# Which of the films that contain gallium had the wanted ionisation energy

The goal was to find, among 12 films that contain gallium, a crystal with an ionisation energy of 4.88 eV, give or take 0.07 eV. Candidates were calculated one by one with PBEsol in VASP. The band gap of the candidates had been calculated before, and the values appear in the table below.

```json
[
  {"candidate": "AlGa2As3(11-20)", "crystal structure": "P3m1", "film": "8.0 Å", "band gap (eV)": 0.961},
  {"candidate": "Ga2PN(11-20)", "crystal structure": "R3m", "film": "5.3 Å", "band gap (eV)": 0.678},
  {"candidate": "GaN(11-20)", "crystal structure": "R-3m", "film": "9.4 Å", "band gap (eV)": 0.549},
  {"candidate": "AlGa2InO6(100)", "crystal structure": "–", "film": "13 Å, Al at the surface", "band gap (eV)": 1.972},
  {"candidate": "AlGaHgO4(11-20)", "crystal structure": "R3m", "film": "4.7 Å", "band gap (eV)": 1.834},
  {"candidate": "AlGaInBiSb4(100)", "crystal structure": "I-4", "film": "6.4 Å", "band gap (eV)": 0.646},
  {"candidate": "Sc2GaInO6(10-10)", "crystal structure": "P-3m1", "film": "11.7 Å", "band gap (eV)": 2.003},
  {"candidate": "AlGaCu2O4(10-10)", "crystal structure": "P-3m1", "film": "10.1 Å", "band gap (eV)": 0.974},
  {"candidate": "Al2GaSb3(11-20)", "crystal structure": "P3m1", "film": "8.7 Å", "band gap (eV)": 0.603},
  {"candidate": "AlGaIn4N6(010)", "crystal structure": "Cm", "film": "15.3 Å", "band gap (eV)": 0.676},
  {"candidate": "AlGa2N3(100)", "crystal structure": "Cmc2_1", "film": "9.5 Å", "band gap (eV)": 2.267},
  {"candidate": "GaCuO2(100)", "crystal structure": "Pna2_1", "film": "5.3 Å", "band gap (eV)": 0.461}
]
```

For films that contain gallium, earlier results suggested that a larger band gap usually meant a higher ionisation energy, so the search followed that lead.

First came AlGaIn4N6(010), and its ionisation energy turned out to be 5.28 eV. Since the value was above the target, GaN(11-20) was tried next, with a smaller band gap of 0.549 eV. The result was 4.38 eV. Fitting a straight line to the two latest results gave a band gap of about 0.620 eV. The nearest remaining candidate, Al2GaSb3(11-20) with 0.603 eV, yielded 4.77 eV. The result fell short, so a crystal with a larger band gap came next. AlGaInBiSb4(100), at 0.646 eV, gave 4.80 eV. The search ended without a match. Judging by the results so far and the rule that had guided the search, the crystal we wanted should have had a band gap between 0.646 eV and 0.676 eV, yet none of the untried candidates fell in that range. The closest result, after four runs, was that of AlGaInBiSb4(100), at 4.80 eV.